We seek the strain along [111] under uniaxial stress at which BeSe (zinc blende) has a band gap of 3.72 eV, to within 0.02 eV. The band gap is calculated with PBE+D3(BJ) using GPAW 26.7.0. These calculations start from structures relaxed with PBEsol. Consider only -3.6, -2.4, -1.2 and 0 %, since runs at any other setting are not possible here.

We begin at -3.6 % and obtain 3.41 eV. The first value is too low, and it was obtained at an end of the range. Only one direction is left. Setting -2.4 % gives 3.53 eV.

A linear estimate based on the last two runs gives about -0.5 %. At 0 %, the nearest available setting, the result is 3.76 eV. We next take -1.2 %, between -2.4 % and 0 %, whose results enclose the target. It gives 3.65 eV. Result. Between -1.2 % and 0 % there is no further setting, and the target 3.72 eV lies between their results. Neither is within the tolerance. The best available choice is 0 %, which gives 3.76 eV. Interpolating linearly, the target corresponds to about -0.4 %.